The band gap of Mo4Se5S3 (P3m1) as a function of biaxial strain in the (0001) plane

We seek the biaxial strain in the (0001) plane that brings the band gap of Mo4Se5S3 (P3m1) to 0.442 eV. The tolerance is 0.005 eV. Calculations use LDA in SIESTA. We used structures relaxed with PBE+D3(BJ). Calculations are available only at -1.6, -0.8, 0, +0.8 and +1.6 %.

A first run at +0.8 % yields 0.413 eV. This is too low. One run does not show which way to go. A second run at +1.6 % gives 0.319 eV. This step went in the wrong direction. At 0 %, on the other side, the result is 0.431 eV. The last step went the right way but not far enough. The next run, at -0.8 %, gives 0.454 eV. No setting meets the tolerance. The target of 0.442 eV lies between the results for -0.8 % and 0 %, two neighbouring settings. The closer one is 0 %, with 0.431 eV. A straight line between the two results reaches the target near -0.38 %.